At what biaxial strain in the (010) plane does the mean nearest-neighbour distance of WMoTe2SeS (Pmn2_1) reach 2.556 Å, within 0.001 Å? Calculations with PBE+D3(BJ) in VASP answer this. Each run must use one of the listed settings. These are 0, +1.2, +2.4 and +3.6 %.

We start at 0 %. The result is 2.548 Å. We know that stretching a crystal usually moves its atoms apart. The current value is too low. This points to +2.4 % as the next setting. The result is 2.563 Å. The linear estimate from the last two runs is +1.3 %. Nearest to that is +1.2 %, which gives 2.556 Å. That is close enough to 2.556 Å. The search stops after three runs.